Finding the strain along [0001] under uniaxial stress at which SiGe (wurtzite) reaches a target density

We seek the strain along [0001] under uniaxial stress at which the density of SiGe (wurtzite) reaches 3.854 g/cm³ within 0.005 g/cm³, using calculations with PBE in GPAW 26.7.0. Calculations are available only at -3.6, -2.4, -1.2 and 0 %.

The first run, at 0 %, gives 3.788 g/cm³. The result is too low. It is known that stretching a crystal usually lowers its density, which points to -1.2 %. The run at -1.2 % gives 3.822 g/cm³. A linear estimate from the last two runs puts the target at about -2.3 %. The nearest setting available is -2.4 %, which gives 3.856 g/cm³. The target of 3.854 g/cm³ is thus met within tolerance, after three runs.